SiC (zinc blende): setting the volume per atom by share of Si replaced by Ge

The question is which share of Si replaced by Ge brings the volume per atom of SiC (zinc blende) to 10.8 Å³, within 0.1 Å³. Calculations with CHGNet 0.3.0 in the chgnet package answer it. The available settings are 0, 25, 50, 75 and 100 %. No others can be run.

The first run, at 75 %, gives 11.7 Å³.
The result lies above the target. With one point, the trend is unknown. The next run, at 25 %, gives 10.8 Å³.
This is within the tolerance. The search ends.